A screen of crystals that contain oxygen by band gap

The question addressed here is which of 10 crystals that contain oxygen reaches a band gap of 2.0 eV, allowing a deviation of 0.3 eV. Candidates were calculated singly with r2SCAN in VASP. For every candidate, the mean atomic mass is known beforehand and given below.

\begin{tabular}{lr}
\hline
candidate & mean atomic mass (u) \\
\hline
SiO2 (Fddd) & 20 \\
HfIn4SiO6 (C2) & 63 \\
Na3SbO3 (I-43m) & 34 \\
NiO (WC type) & 37 \\
MnO2 (fluorite) & 29 \\
SiO2 (Ia-3d) & 20 \\
TiO2 (P4\_2/mnm) & 27 \\
TiO2 (Pbca) & 27 \\
PbO (Amm2) & 112 \\
Ti3O2 (R-3c) & 35 \\
\hline
\end{tabular}

Earlier results for crystals that contain oxygen show that those with a higher mean atomic mass mostly have a smaller band gap. This tendency guides the choice of the next candidate.

1. A first calculation on SiO2 (Ia-3d) yields 6.4 eV.
2. The value lies above the target. HfIn4SiO6, whose mean atomic mass is higher at 63 u, is therefore calculated next and gives 0.0 eV.
3. To raise the result, a candidate with a lower mean atomic mass is needed. NiO, at 37 u, gives 1.1 eV.
4. The next candidate is TiO2 (P4_2/mnm), selected for its lower mean atomic mass of 27 u, since the previous value was too low. Its result is 2.2 eV.

This is the crystal that was looked for, and the search concludes after four runs.